For ScRu (CsCl type), the question is which pressure gives a volume per atom of 15.738 Å³, to within 0.070 Å³. It is answered with PBE calculations in CP2K. The available settings are limited to 0, 4, 8, 12 and 16 GPa.

A first run at 0 GPa yields 16.612 Å³. Because pressure lowers the volume per atom, a value that is too high points towards 4 GPa. That setting yields 16.173 Å³.

A linear estimate from the last two runs puts the target near 8.0 GPa. The closest setting available, 8 GPa, gives 15.786 Å³. That meets the target of 15.738 Å³ within the tolerance, and the search stops after three runs.